**Adjusting share of Sb replaced by Bi to reach a specified density in Sb2Te2Se (R-3m)**

The aim is to find the share of Sb replaced by Bi at which Sb2Te2Se (R-3m) has a density of 6.589 g/cm³, within 0.070 g/cm³. Each run is an r2SCAN+D3(BJ) calculation in VASP. No settings other than 0, 25, 50, 75 and 100 % can be run.

Starting at 100 % gives 7.573 g/cm³. The value from the first run, taken at a range limit, exceeds the target. The search continues on the one open side with 50 %, which gives 6.911 g/cm³. A straight line through the last two runs reaches the target at about 26 %. The nearest available setting is 25 %, which gives 6.566 g/cm³. This matches the target within tolerance. Three runs in total.